We require a crystal, from 11 crystals of space group Pm-3m, whose longitudinal speed of sound is 5.292 km/s (tolerance 0.200 km/s). Each candidate is calculated in turn with UPET at the PET-OMAD-S level. Previous calculations provide the volume per atom for each candidate, as follows.

| candidate | volume per atom (Å³) |
|---|---|
| Ti4CN3 | 9.411 |
| Mg4SeO3 | 12.584 |
| Sr3PbS4 | 26.407 |
| CoNi3Si8 | 12.829 |
| Lu3TiN4 | 11.797 |
| Sc4S3N | 15.535 |
| Sc3ZrN4 | 11.263 |
| Pb4TeS3 | 28.040 |
| KNa3H4 | 16.177 |
| Sr3PbSe4 | 29.458 |
| Sr3PbTe4 | 35.418 |

The selection draws on earlier results for crystals of space group Pm-3m, in which a larger volume per atom has mostly been accompanied by a lower longitudinal speed of sound.

1. Starting with Ti4CN3, the longitudinal speed of sound comes out at 9.827 km/s.
2. Being too high, this points towards a larger volume per atom. The candidate Sr3PbS4, with a volume per atom of 26.407 Å³, gives 4.427 km/s.
3. This is below the target, so a crystal with a smaller volume per atom was chosen next: Sc4S3N, whose volume per atom is 15.535 Å³. It gives 7.506 km/s.
4. Since the value is too high, the search moves to a larger volume per atom and takes KNa3H4 (16.177 Å³), which yields 5.200 km/s.

That matches the target of 5.292 km/s, so this is the crystal being looked for.